# Finding the strain along [001] under uniaxial stress that sets the transverse strain of Sc3InN4 (C2/m)

Which strain along [001] under uniaxial stress brings the transverse strain of Sc3InN4 (C2/m) to 0.16 % within 0.03 %? Runs with PBE in the unnamed code answer this. The available settings are -1.5, -0.75, +0.75 and +1.5 %. No other settings can be run.

Starting at -1.5 % yields 0.31 %. The current value is too high, and a crystal that is stretched in one direction usually shrinks across it. We therefore try -0.75 % and get 0.15 %.

The value is close enough. The search ends after two runs. An interpolation between runs puts exactly 0.16 % at about -0.797 %.